We look for the biaxial strain in the (001) plane that gives Zr4HfC2N3 (Cm) a density of 8.359 g/cm³, to within 0.020 g/cm³. Each run is a PET-MAD-S 1.6 calculation in UPET. The choice of settings is fixed. Calculations can be done at -2.4, -1.6, -0.8 and 0 %, and at no other values.

At -2.4 %, the first run gives 8.451 g/cm³. Our value is too high. Because stretching a crystal usually lowers its density, the search moves toward -0.8 %. That run gives 8.246 g/cm³. The linear estimate from the last two runs is -1.68 %. Nearest to that is -1.6 %, which gives 8.348 g/cm³. Close enough. The target of 8.359 g/cm³ is reached, and the search ends after three runs.